## Search over strain along [100] under uniaxial stress for a target volume per atom of Zr2HfTiO8 (I-42m)

The task is to find the strain along [100] under uniaxial stress at which the volume per atom of Zr2HfTiO8 (I-42m) reaches 10.90 Å³, within 0.02 Å³. This is determined by calculations with PBEsol in VASP 6.6.1. Permitted settings for the runs: -3, -1.5, 0, +1.5 and +3 %.

A first calculation at 0 % yields 10.83 Å³.

The last value is too low. Because stretching a crystal usually gives it more volume, the search moves to +1.5 %. The result there is 10.91 Å³.

The result is within the tolerance, so no further runs are needed. Total: two runs.

For exactly 10.90 Å³, interpolation between the runs gives a setting of about +1.31 %.